### Biaxial strain in the (100) plane needed to reach a target density for Si3Ge9Sn4 (Cm)

Sought here is the biaxial strain in the (100) plane that gives Si3Ge9Sn4 (Cm) a density of 4.97 g/cm³ within 0.01 g/cm³. The values come from TPSS in VASP 6.6.1. Sampling is restricted to -3, -2, -1 and 0 %, with nothing in between.

Starting at -2 % yields 5.05 g/cm³. So far the result is too high. Because stretching a crystal usually lowers its density, the search turns to -1 %. The run there gives 4.97 g/cm³. The target of 4.97 g/cm³ is met within the tolerance, and the search is complete after two runs.